My aim in this section is to find the pressure at which Al2AsP (P3m1) attains a lattice parameter c of 12.7391 Å, to within 0.0050 Å. The calculations were done with LDA, using GPAW 26.7.0. Calculations are available only at the following settings: 0, 0.5, 1, 1.5 and 2 GPa.

At 1.5 GPa, the starting point, the result is 12.7639 Å.

It is known that pressure usually shortens the lattice parameters. With the current value too high, this points me towards 2 GPa, where the result is 12.7409 Å. With this result inside the tolerance, no further runs are needed. The search took two runs.